### On the biaxial strain in the (001) plane required for a prescribed volume per atom of LiAl (Fd-3m)

Calculations with PBEsol in the unnamed code are used to find the biaxial strain in the (001) plane at which the volume per atom of LiAl (Fd-3m) is 16.047 Å³, within 0.030 Å³. Runs can be performed at -2, -1, 0, +1 and +2 % and at no other settings.

The first run, at +1 %, gives 15.898 Å³. The current value is too low. It is known that stretching a crystal usually gives it more volume. The search therefore moves to +2 %, which yields 16.036 Å³. With this result inside the tolerance, the search ends.